Looking for a target substitution energy among tantalum-doped crystals that contain sulfur

This search goes through 9 tantalum-doped crystals that contain sulfur to find one with a substitution energy of 1.10 eV, within 0.10 eV. The substitution energy is calculated for one candidate at a time, using r2SCAN+D3(BJ) in the unnamed code.

We start from the change in volume per atom of the candidates, which earlier calculations have already provided.

```
candidate      crystal structure                      defect  change in volume (%)
NbS2                   CdI2 type  Ta-doped, cell of 27 atoms                  0.20
NbS3                         P-1  Ta-doped, cell of 32 atoms                 −0.01
W4Te3S5                       Cm  Ta-doped, cell of 24 atoms                  0.42
HfNbSnS6                    P3m1  Ta-doped, cell of 36 atoms                 −1.43
Hf3Te2S4                    P3m1  Ta-doped, cell of 36 atoms                 −1.33
Zr2HfTe2Se2S2                 C2  Ta-doped, cell of 27 atoms                 −2.00
TiSnSe2S2                   P3m1  Ta-doped, cell of 24 atoms                 −0.17
Zr2TiSe4S2                  P3m1  Ta-doped, cell of 36 atoms                 −1.63
Mo4Te3S5                    P3m1  Ta-doped, cell of 48 atoms                  0.02
```

Earlier results for tantalum-doped crystals that contain sulfur show that those with a larger change in volume per atom mostly have a lower substitution energy. We use that to pick the next candidate.

We start with Ta-doped HfNbSnS6, which gives 2.06 eV. That is too high, so we pick a crystal with a larger change in volume per atom next: Ta-doped TiSnSe2S2, whose change in volume per atom is −0.17 %. It gives 1.03 eV. This is close enough to the target of 1.10 eV, so the search ends with this crystal after two runs.